Search among crystals of space group Immm for a set maximum zone-centre phonon frequency without LO shift

The search covers 14 crystals of space group Immm, and ends when a candidate with a maximum zone-centre phonon frequency without LO shift of 550 cm⁻¹, within 10 cm⁻¹, is found. Each PET-OMAD-S calculation is done in UPET 0.3.1.

Each candidate's mean nearest-neighbour distance is already known from earlier work and is given in the table below.

| candidate | mean nearest-neighbour distance (Å) |
|---|---|
| Sc2InN3 | 2.2208 |
| YAl4N5 | 2.0315 |
| Zr2SiGe | 2.7306 |
| ZrHf4N5 | 2.2367 |
| Ba5Se4S | 3.2393 |
| YSc2In2N5 | 2.2729 |
| HfTi2N3 | 2.1244 |
| ZrV4N5 | 2.0224 |
| La3Mo2N3O4 | 2.1310 |
| Ca2CuO3 | 2.0345 |
| Zr3Hf2C2N3 | 2.2648 |
| YIn4N5 | 2.3206 |
| ZrW2C3 | 2.1859 |
| Ti2SiGe | 2.6028 |

The choice is guided by earlier results for crystals of space group Immm: in these, the maximum zone-centre phonon frequency without LO shift is mostly lower where the mean nearest-neighbour distance is larger.

The first calculation, for YSc2In2N5, gives a maximum zone-centre phonon frequency without LO shift of 604 cm⁻¹. This is too high, so a crystal with a larger mean nearest-neighbour distance is tried next: YIn4N5, whose mean nearest-neighbour distance is 2.3206 Å. It gives 545 cm⁻¹. This is the crystal being sought, so the search ends here.